At which biaxial strain in the (11-20) plane does the volume per atom of AlN (wurtzite) come to 10.16 Å³, within 0.02 Å³? Calculations with PET-OMAD-S in UPET answer this. No values are stored for settings other than -2.4, -1.6, -0.8 and 0 %.

At -1.6 %, the starting run gives 10.25 Å³. It is known that stretching a crystal usually gives it more volume. With the current value too high, the next setting is -2.4 %, and it gives 10.15 Å³. This is within the tolerance, so the search ends here. The value of 10.16 Å³ itself would fall at about -2.320 %, by interpolation between the runs.